The question is which biaxial strain in the (001) plane gives Mg2Ge2Te3Se3 (Cm) a strain normal to the plane of −1.648 %, within 0.300 %. Runs at several settings with rev-vdW-DF2 in VASP answer it. For reference, the available settings are -2, -1, +1 and +2 %, and no others.

Starting at −1 %, the calculation gives 1.462 %. The value so far is too high. Since a crystal that is stretched in a plane usually gets thinner across it, the next run moves to +2 %, which gives −3.413 %. From the last two runs, a linear estimate gives roughly +0.9 %. The next run is at +1 %, the nearest available setting, with a result of −1.511 %. With this, the target of −1.648 % is reached within the tolerance, and no further runs are needed.